At what strain along [110] under uniaxial stress does the minimum direct gap of C (diamond) come to 5.46 eV, within 0.01 eV? Calculations with PBEsol in VASP 6.6.1 will settle this. It is worth stating the constraint explicitly: the only settings available for runs are -1.5, -1, -0.5 and 0 %.

We begin at 0 % and obtain 5.56 eV. With the first run at one end of the range and its value too high, there is only one direction left to search. -0.5 % comes next and yields 5.46 eV. That lies within the tolerance of the target, so the search ends here.